A prescribed density of states near the Fermi level for YNi5 (P6/mmm) and the biaxial strain in the (0001) plane required to reach it

The following question is considered: at which biaxial strain in the (0001) plane is a density of states near the Fermi level of 1.06 states/eV per atom obtained for YNi5 (P6/mmm), within 0.01 states/eV per atom? It is answered by calculations with PBE in CP2K. The crystal structures had been relaxed beforehand with PBEsol. The settings open to calculation are restricted to 0, +1, +2 and +3 %.

A value of 0.97 states/eV per atom results from the first run, at 0 %. A value that is too low was obtained in the first run, which used the end point of the range of settings. The remaining settings all lie on one side of it, and +2 % is taken next. It gives 1.02 states/eV per atom. A straight line through the last two runs reaches the target at about +3.6 %. The nearest available setting is +3 %, which gives 1.06 states/eV per atom. With this result the target of 1.06 states/eV per atom is reached within the tolerance, and the search is ended.